Biaxial strain in the (111) plane needed for a given density in SiC (zinc blende)

Which biaxial strain in the (111) plane gives SiC (zinc blende) a density of 3.29 g/cm³, within 0.01 g/cm³? Runs with PBE in Quantum ESPRESSO settle it. Runs are possible only at the following settings: -2, -1, 0, +1 and +2 %.

At +2 % the result is 3.06 g/cm³. 0 % comes next, because stretching a crystal usually lowers its density and the value so far is too low. It gives 3.17 g/cm³. The last two results, joined by a straight line, hit the target at about -2.2 %. A run at -2 %, the nearest setting, gives 3.29 g/cm³. The result lies within the tolerance, so no further run is needed.